For SiGe2Sn (P-4m2), we ask which biaxial strain in the (001) plane gives a density of 5.005 g/cm³, with a tolerance of 0.009 g/cm³, and answer it with LDA runs in SIESTA. Runs can be performed at -1, 0, +1 and +2 %, but not at any intermediate setting.

A first run at +2 % gives 4.837 g/cm³. Because stretching a crystal usually lowers its density, a value that is too low points toward 0 %. That run gives 4.948 g/cm³. The last two runs suggest, on a straight line, a setting of about -1.0 %. We use -1 % and get 5.008 g/cm³. That result meets the target of 5.005 g/cm³ within the tolerance, and we stop after three runs.

The table below lists all runs described above, in the order in which they were made.

```
strain (%)  density (g/cm³)
2                     4.837
0                     4.948
-1                    5.008
```